**Finding the biaxial strain in the (0001) plane that gives TiTaSi2 (R-3m) a target density**

This section finds the biaxial strain in the (0001) plane that gives TiTaSi2 (R-3m) a density of 7.073 g/cm³. The tolerance is 0.004 g/cm³. PBE calculations in SIESTA 5.4.2 are used. Only the settings -1, 0, +1 and +2 % can be used.

The first run, at 0 %, gives 7.032 g/cm³. So far the value is too low. We know that stretching a crystal usually lowers its density. The search therefore moves to −1 % and obtains 7.072 g/cm³. This value is within the tolerance of the target. The search took two runs in total.